FeNi (P4/mmm): the thickness of a film with (101) faces that gives a mean nearest-neighbour distance of 2.4938 Å within 0.0030 Å is sought. Each run uses PBE in the unnamed plane-wave code. Runs are possible only at 4.1, 8.2, 12.3 and 16.5 Å.

The starting run, at 8.2 Å, yields 2.4758 Å.

The value falls short of the target. A probe at 12.3 Å returns 2.4858 Å.

Right direction, not far enough. Next run at 16.5 Å: 2.4929 Å.

The target is met within tolerance after three runs. No further runs.

The table below lists every run from this entry in order of execution.

| thickness (Å) | mean nearest-neighbour distance (Å) |
|---|---|
| 8.2 | 2.4758 |
| 12.3 | 2.4858 |
| 16.5 | 2.4929 |